This section describes a search: at which pressure does the band gap of ZnS (R3m) come to 3.0 eV, within 0.1 eV? The calculations were done with r2SCAN, using VASP 6.6.1. Structural relaxation was done beforehand with PBEsol. For this question the available settings are 0, 3, 6 and 12 GPa. Intermediate values cannot be run.

At 0 GPa, the first calculation gives 2.8 eV. Since the first run, at the very edge of the range, fell short of the target, the search could only move one way. The run at 6 GPa followed and returned 3.2 eV. The last two points, joined by a straight line, suggest about 3.0 GPa. We take the nearest available setting, 3 GPa, which gives 3.0 eV. That is close enough to the target of 3.0 eV, and the search stops after three runs.